Among 11 bismuth-doped crystals, a crystal is sought whose change in volume per atom is -0.59 % ± 0.09 %. Candidates are calculated one by one with LDA in CP2K 2026.2. Known distance to the site's neighbours of the candidates (earlier calculations):

```
candidate   crystal structure                                                              defect  mean distance to neighbours (Å)
GeSnO4                  I-4m2                                          Bi-doped, cell of 30 atoms                             2.15
Si2Ge2SnC                P3m1                                          Bi-doped, cell of 24 atoms                             2.63
MgSnAsP            I2_12_12_1                                          Bi-doped, cell of 32 atoms                             2.72
GaS                      R-3m                                          Bi-doped, cell of 52 atoms                             2.60
Si3Ge2Sn                 P3m1  Bi-doped, +1% biaxial strain in the (0001) plane, cell of 24 atoms                             2.66
GeSiC2                  P-4m2                                          Bi-doped, cell of 32 atoms                             2.15
TiMoTe2Se2               P3m1                                          Bi-doped, cell of 24 atoms                             2.86
Si2Ge3Sn                I-4m2                                          Bi-doped, cell of 30 atoms                             2.68
Al2AsP                     Pm                                          Bi-doped, cell of 48 atoms                             2.60
As2Te3                   R-3m                                          Bi-doped, cell of 35 atoms                             2.93
TiSnSe4                  P2/m                                          Bi-doped, cell of 24 atoms                             2.84
```

For bismuth-doped crystals, earlier results indicate that the change in volume per atom is mostly smaller where the distance to the site's neighbours is larger. The search uses this as a guide.

Bi-doped GaS is calculated first. Its change in volume per atom is 1.81 %. The result exceeds the target. The next candidate has a larger distance to the site's neighbours: Bi-doped As2Te3 (2.93 Å), giving -0.61 %. The tolerance is met, and this crystal is the one looked for. The search took two runs.